At which pressure does the band gap of NbBiO4 (Cmmm) reach 1.07 eV, within 0.02 eV? Calculations with PBEsol in VASP 6.6.1 answer this. Sampling is restricted to 0, 4, 8, 12 and 16 GPa, with nothing in between.

Starting at 0 GPa yields 1.35 eV. Starting from an extreme setting gave a value that was too high. That leaves settings on one side only, and 8 GPa comes next, with a result of 1.16 eV. From the last two results, a straight line suggests roughly 11.8 GPa. The nearest choice is 12 GPa, which gives 1.07 eV. That meets the target of 1.07 eV: 12 GPa, with 1.07 eV, after three runs.

Run log, in chronological order:

```
pressure (GPa)  band gap (eV)
0                        1.35
8                        1.16
12                       1.07
```